# Selecting from crystals that contain antimony by band gap

Using PBE in Quantum ESPRESSO 7.5, we calculate the band gap of 8 crystals that contain antimony one after the other until one reaches 0.31 eV within 0.01 eV. A relaxation with PBEsol precedes these calculations and fixes the crystal structures.

Before any calculation, we have the mean atomic mass of every candidate, as follows.

| candidate | structure | mean atomic mass (u) |
|---|---|---|
| AlInSbP | Pmm2 | 74 |
| Sb4Te3Se3 | C2/m | 111 |
| GaB3Sb4 | Amm2 | 74 |
| In4Sb3As | P-43m | 112 |
| AlGa2Sb3 | P3m1 | 89 |
| TaNb3Sb2As2 | Pmm2 | 107 |
| Al3Sb2As | P3m1 | 67 |
| CaSbCN | R3m | 47 |

The choice of the next candidate follows a trend seen in earlier results for crystals that contain antimony: a higher mean atomic mass mostly comes with a smaller band gap.

We begin with Al3Sb2As, which gives 0.43 eV. This result is too high, so we turn to a crystal with a higher mean atomic mass: AlGa2Sb3, whose mean atomic mass is 89 u. It gives 0.27 eV. Too low a value calls for a lower mean atomic mass. With 74 u, AlInSbP fits, and its calculation yields 0.31 eV. This crystal matches the target 0.31 eV and ends the search after three runs.